## Crystals of space group C2/m that contain antimony: search for a given shear modulus

Goal: find among 10 crystals of space group C2/m that contain antimony a crystal whose shear modulus is 11.81 GPa, within 2.00 GPa. Each candidate was calculated separately with PET-OMAD-S in UPET 0.3.1.

From earlier calculations we had the following values of volume per atom for the candidates.

```
candidate   volume per atom (Å³)
NaTlSb2Te4                 31.69
NaTlSb2S4                  23.88
InSb                       26.18
TaSb2                      22.15
BaSrMg4Sb4                 30.60
Sn3Sb2Te6                  31.61
AlGaSbAs                   20.24
Mg6SbAsP2                  23.35
NbSb2                      22.18
Mg3SbAs                    23.43
```

We used a trend from earlier results for crystals of space group C2/m that contain antimony: those with a larger volume per atom mostly have a lower shear modulus. We started with AlGaSbAs, which gave 31.35 GPa. This was too high, so a crystal with a larger volume per atom came next: NaTlSb2S4, whose volume per atom is 23.88 Å³. It gave 18.85 GPa. The last two results, on a straight line, pointed to a volume per atom of about 25.93 Å³. Among those left, InSb (26.18 Å³) was nearest. Its result was 10.61 GPa. This crystal met 11.81 GPa, which ended the search after three runs.